**Identification of a crystal of prescribed effective hole mass among crystals that contain nitrogen**

An effective hole mass of 0.9 mₑ, within 0.1 mₑ, was sought among 10 crystals that contain nitrogen by calculating one candidate at a time with PBEsol in VASP. Earlier calculations have provided the band gap for each candidate. These values are given below.

```
candidate         band gap (eV)
Sc3GaIn3N7 (R3m)           0.55
Mg2ZnC3N6 (C2/m)           2.86
YSc3Al2N6 (Pm)             0.87
YScIn2N4 (Cm)              1.20
Al5Ga2N7 (R3m)             2.86
YInN2 (P2_1/m)             0.74
B2PN (Pmc2_1)              0.70
YGa4BN6 (P3m1)             1.58
Sc3InN4 (Cmmm)             0.68
AlGa5N6 (P31m)             2.26
```

The selection was guided by earlier results for crystals that contain nitrogen, in which a larger band gap is mostly accompanied by a larger effective hole mass. The search was begun with Sc3GaIn3N7, for which 0.5 mₑ was obtained. As the value fell short of the target, AlGa5N6, whose band gap is larger at 2.26 eV, was calculated next and gave 0.5 mₑ. A crystal with a larger band gap was needed after this low value, and Mg2ZnC3N6, at 2.86 eV, was calculated, giving 1.0 mₑ. Since the result corresponds to the target of 0.9 mₑ, this crystal was taken as the one sought.